## Ionisation energy of C (diamond) as a function of thickness of a hydrogen-capped film with (111) faces

For C (diamond), the ionisation energy is to be brought to 3.44 eV within 0.02 eV by choosing the thickness of a hydrogen-capped film with (111) faces. Runs use PBEsol in VASP. The available settings are 6.2, 10.3, 14.4 and 18.5 Å, and no others.

First run at 10.3 Å: the result is 3.58 eV. That is too high, and one run does not show which way to go. A second run at 6.2 Å gives 3.82 eV. The last step went the wrong way. Next is 18.5 Å, on the other side, which gives 3.43 eV. That is within the tolerance, so the search ends here.